The aim is to identify which of 10 films with (010) faces has an ionisation energy of 6.2 eV, within 0.1 eV. The ionisation energy is calculated for one candidate at a time, using rSCAN in GPAW. Prior to these calculations, all structures were relaxed with PBEsol. The table below lists the previously calculated band gap for each of the candidates.

```
candidate,crystal structure,film,band gap (eV)
YGa2InN4(010),–,"12 Å, Y at the surface",0.9
Al2GaAsP2(010),Imm2,17.6 Å,1.3
AlGa3SbAs3(010),Cm,4.1 Å,1.8
Si3GeC2(010),Cc,10.1 Å,0.2
BaCl2(010),Pnma,9.3 Å,5.7
GaInN2(010),–,"12 Å, In at the surface",0.8
ScGa2InN4(010),–,"12 Å, Sc at the surface",1.3
Al4AsP3(010),Cm,3.9 Å,2.5
CuAsS(010),Pnma,5.6 Å,1.1
In3Sb2As(010),Imm2,13.5 Å,0.6
```

The selection of candidates is guided by earlier results for films with (010) faces, in which a larger band gap mostly goes with a higher ionisation energy.

1. The search begins with ScGa2InN4(010). Its ionisation energy is calculated to be 3.7 eV.
2. This is too low, so a crystal with a larger band gap is chosen next: BaCl2(010), with a band gap of 5.7 eV. It gives 7.0 eV.
3. The target has been exceeded, which calls for a smaller band gap. The next candidate is Al4AsP3(010), with 2.5 eV, and the result is 6.2 eV.

This crystal meets the criterion, and no further candidates need to be examined.